The question is which pressure brings the lattice parameter a of GaN (wurtzite) to 3.1709 Å, within 0.0020 Å. Runs with SevenNet-0 in SevenNet are used to find it. The calculations are available only at the following settings: 0, 2.5, 5, 7.5 and 10 GPa.

A first calculation is made at 0 GPa. It yields 3.2174 Å. It is known that pressure usually shortens the lattice parameters. With the current value too high, this fixes the side on which the next setting lies. The run at 2.5 GPa gave 3.2034 Å. A straight line through the last two runs reaches the target at about 8.3 GPa. The nearest available setting is 7.5 GPa, which gives 3.1776 Å. The result moved toward the target without reaching it. A run further along, at 10 GPa, gives 3.1657 Å. The settings 7.5 GPa and 10 GPa are adjacent in the available range. The target, 3.1709 Å, falls between their results. Neither result is within the tolerance, so no setting meets the target. The nearest result comes from 10 GPa and is 3.1657 Å. Linear interpolation between the two places the target at about 8.9 GPa.